Among 10 films that contain tin, one with a surface energy of 0.9 J/m², within 0.1 J/m², is sought. Candidates are calculated one at a time with SevenNet-0 in SevenNet.

Earlier calculations supply the mean nearest-neighbour distance of the candidates, which the table below collects.

```
candidate,crystal structure,film,mean nearest-neighbour distance (Å)
Sn3PbO8(100),Cmmm,3.4 Å,2.07
Sr2HfSnO6(100),I4/m,11.4 Å,2.14
GeSn2Te2Se(010),P2_1/m,8.7 Å,2.80
ScCoSn(110),Fmmm,9.1 Å,2.57
CuSn(10-10),NiAs type,10.9 Å,2.59
Fe3Sn(110),Fm-3m,6.3 Å,2.55
Hf3SnO8(001),Immm,3.4 Å,2.05
SnGeSiC(11-20),P3m1,7.4 Å,2.07
Si2GeSnC2(010),Cm,6.9 Å,1.97
Sn2SeS(100),Pmn2_1,8.2 Å,2.63
```

In films that contain tin, as earlier results show, the surface energy mostly falls as the mean nearest-neighbour distance rises, being lower where the mean nearest-neighbour distance is larger, and the choice follows this. Starting with Fe3Sn(110), the result is 1.3 J/m². Since the result is too high, GeSn2Te2Se(010) is taken next, with its larger mean nearest-neighbour distance of 2.80 Å. It gives 0.1 J/m². A linear estimate from the last two results places the target near a mean nearest-neighbour distance of 2.63 Å. The closest remaining candidate is Sn2SeS(100) (2.63 Å), which gives 0.2 J/m². Since the result is too low, ScCoSn(110) is taken next, with its smaller mean nearest-neighbour distance of 2.57 Å. It gives 1.0 J/m². This is the crystal in question, and no further candidates need be examined.